This entry searches 15 crystals that contain scandium for one with a Debye temperature of 583.6 K, within 20.0 K. Each candidate is calculated in turn with PET-OMat-S in UPET.

For each candidate, the mean nearest-neighbour distance is known from earlier calculations:

```json
[
  {"candidate": "Sc2TiRu3", "structure": "P-3m1", "mean nearest-neighbour distance (Å)": 2.702},
  {"candidate": "ScTaGa2", "structure": "Pmn2_1", "mean nearest-neighbour distance (Å)": 2.613},
  {"candidate": "ScInPd2", "structure": "Heusler", "mean nearest-neighbour distance (Å)": 2.852},
  {"candidate": "YSc2GaN4", "structure": "P1", "mean nearest-neighbour distance (Å)": 2.138},
  {"candidate": "ScZr3N", "structure": "Cmcm", "mean nearest-neighbour distance (Å)": 2.400},
  {"candidate": "Sc3Ga5N8", "structure": "P3m1", "mean nearest-neighbour distance (Å)": 1.996},
  {"candidate": "Sc3AlGa4As8", "structure": "Pm", "mean nearest-neighbour distance (Å)": 2.517},
  {"candidate": "Sc2AlInN4", "structure": "R-3m", "mean nearest-neighbour distance (Å)": 2.210},
  {"candidate": "LuScBiP", "structure": "P2/m", "mean nearest-neighbour distance (Å)": 2.798},
  {"candidate": "Sc3SnN", "structure": "Pm-3m", "mean nearest-neighbour distance (Å)": 2.417},
  {"candidate": "ScAlBi2O6", "structure": "R3", "mean nearest-neighbour distance (Å)": 2.036},
  {"candidate": "Sc3AlInN5", "structure": "R3m", "mean nearest-neighbour distance (Å)": 2.219},
  {"candidate": "ScInCu", "structure": "P6_3/mmc", "mean nearest-neighbour distance (Å)": 2.775},
  {"candidate": "ScAlN2", "structure": "P-4m2", "mean nearest-neighbour distance (Å)": 1.981},
  {"candidate": "ScGa5N6", "structure": "Cm", "mean nearest-neighbour distance (Å)": 1.975}
]
```

Earlier results for crystals that contain scandium show that those with a larger mean nearest-neighbour distance mostly have a lower Debye temperature, which helps guide the choice. A first calculation for Sc3AlGa4As8 yields a Debye temperature of 221.4 K. That is below the target. Next comes ScGa5N6, with a smaller mean nearest-neighbour distance of 1.975 Å, and it gives 575.8 K. This is the crystal that was being looked for, so the search ends here.